# Screening crystals that contain calcium for a chosen value of maximum zone-centre phonon frequency without LO shift

Which of these 11 crystals that contain calcium has a maximum zone-centre phonon frequency without LO shift of 831.56 cm⁻¹, within 30.00 cm⁻¹? I answered this with PBEsol calculations in Quantum ESPRESSO, one candidate after another. Below is the mean nearest-neighbour distance of each candidate, taken from earlier calculations.

| candidate | structure | mean nearest-neighbour distance (Å) |
|---|---|---|
| SrCa2Sb2 | P-3m1 | 3.16 |
| CaLiP | P-62m | 2.74 |
| Sr2CaTe3 | P-3m1 | 3.23 |
| Ca3SbN | Pm-3m | 2.60 |
| CaClF | P4/nmm | 2.53 |
| CaC2 | I4/mmm | 1.69 |
| Ca2AuN | R3m | 2.57 |
| Ca2MgSbN | P4/mmm | 2.48 |
| BaCaZrTiO6 | F-43m | 2.14 |
| Ca3BiN | Pm-3m | 2.62 |
| Na3CaYTe4 | P-43m | 3.00 |

I rely on a trend seen in earlier results for crystals that contain calcium: those with a larger mean nearest-neighbour distance mostly have a lower maximum zone-centre phonon frequency without LO shift.

The first run, on CaLiP, gives 399.58 cm⁻¹. Too low, so I move to a smaller mean nearest-neighbour distance and pick Ca2MgSbN (2.48 Å). The result is 448.21 cm⁻¹. The value falls short, so the next candidate is BaCaZrTiO6, with the smaller mean nearest-neighbour distance of 2.14 Å. I get 826.14 cm⁻¹. This crystal meets the target within the tolerance, and I stopped after three runs.